Strain along [0001] under uniaxial stress as a control parameter for the minimum direct gap of GaCuPCl (R3m)

The aim here is to find the strain along [0001] under uniaxial stress at which the minimum direct gap of GaCuPCl (R3m) equals 2.482 eV to within 0.010 eV. The calculations use GLLB-SC as implemented in GPAW. Structural relaxation preceded these calculations and was performed with PBE. Calculations are available only at 0, +1.5, +3 and +4.5 %.

At 0 %, the starting point, the value is 2.678 eV. A value that is too high at the extreme setting of the range leaves only one direction open. The search continued with +1.5 % and obtained 2.586 eV.

From a linear estimate through the last two points, the target lies at about +3.2 %. The next run therefore uses +3 % and gives 2.485 eV. The value falls within the tolerance, which ends the search after three runs.